## Locating a target mean nearest-neighbour distance for MgZnCdO3 (Cm) by varying the biaxial strain in the (001) plane

At what biaxial strain in the (001) plane does the mean nearest-neighbour distance of MgZnCdO3 (Cm) come to 2.0337 Å, within a tolerance of 0.0004 Å? This is settled by calculations at the MACE-MPA-0 level in MACE. Calculations are, however, available only at 0, +0.5, +1 and +1.5 %, so the answer must be drawn from these settings alone.

At 0 %, the calculation yields 2.0258 Å. +0.5 % is the setting taken next. The reasoning is straightforward: the value is at present too low, and stretching a crystal usually moves its atoms apart. At +0.5 % the calculation gives 2.0287 Å. Taking the last two results to lie on a straight line gives an estimate of about +1.36 %, and the run is made at the nearest available setting, +1.5 %. It gives 2.0339 Å. This agrees with the target of 2.0337 Å to within the tolerance, and the search ends after three runs.